Finding the pressure that gives Al2GaInSbAs3 (Pm) a chosen lattice parameter c

Calculations with PBEsol in VASP are used to find the pressure at which the lattice parameter c of Al2GaInSbAs3 (Pm) comes to 7.1253 Å, within 0.0050 Å. The available runs cover 0, 1, 2 and 3 GPa and nothing in between.

Starting from 0 GPa, the calculation gives 7.2308 Å. It is known that pressure usually shortens the lattice parameters. With the current value too high, the search moves to 2 GPa and obtains 7.1559 Å. Drawing a straight line through the last two points puts the target near 2.8 GPa. The closest setting we can use is 3 GPa, and it yields 7.1221 Å. With the target reached within the tolerance, no further runs are needed. In total the search took three runs.